A computational search of crystals that contain carbon for a specified transverse speed of sound

Which of 11 crystals that contain carbon has a transverse speed of sound of 3.541 km/s, within 0.050 km/s? We calculate the transverse speed of sound one candidate at a time with PET-OMAD-S in UPET 0.3.1.

For each candidate, the volume per atom is known from earlier calculations and is listed below.

| candidate | volume per atom (Å³) |
|---|---|
| ZrMoC2 (P-6m2) | 11.164 |
| Hf8C3N3 (C2/m) | 13.463 |
| Mo3B2C (Amm2) | 10.774 |
| Hf2TaC2N (P3m1) | 11.541 |
| Zr2Nb4C3 (C2/m) | 14.697 |
| NbC (WC type) | 11.325 |
| W5Mo2C7 (Cm) | 10.277 |
| Zr2VC3 (P-3m1) | 11.268 |
| Hf4Ti2CN5 (P-3m1) | 10.850 |
| Ta6VC7 (Immm) | 10.673 |
| Hf2TaC2N (P-3m1) | 11.495 |

Among crystals that contain carbon, previous calculations indicate that those with a larger volume per atom tend to have a lower transverse speed of sound. The search uses this trend.

The first candidate is Hf8C3N3, with a transverse speed of sound of 3.026 km/s.

Too low: the next candidate needs a smaller volume per atom. Hf2TaC2N (P3m1), at 11.541 Å³, yields 3.467 km/s.

A straight line through the last two results puts the target at a volume per atom of about 11.218 Å³. Of the remaining candidates, Zr2VC3 comes nearest (11.268 Å³) and gives 5.074 km/s.

From a straight line through the latest two points, the target corresponds to a volume per atom of about 11.528 Å³. We calculate Hf2TaC2N (P-3m1) (11.495 Å³), the closest match, and obtain 3.521 km/s.

With the target of 3.541 km/s met, this crystal is the one sought, found after four runs.